I ask at which share of Ag replaced by In the lattice parameter a of Ag2O3 (Fdd2) reaches 10.57 Å, within 0.01 Å, and answer this with r2SCAN calculations in the unnamed code. Calculations were feasible at 0, 8.33, 12.5 and 25 % and at no other setting.

My first run, at 8.33 %, gives 10.54 Å. Since the result is too low and one run does not indicate the direction, I add a run at 25 %, which gives 11.06 Å.

Since the results at 8.33 % and 25 % bracket the target, I choose 12.5 %, between them, and obtain 10.57 Å. This is close enough to 10.57 Å to meet the tolerance, and I stopped there.

The table below lists all runs described above, in the order in which I performed them.

\begin{tabular}{lr}
\hline
share replaced (\%) & a (Å) \\
\hline
8.33 & 10.54 \\
25 & 11.06 \\
12.5 & 10.57 \\
\hline
\end{tabular}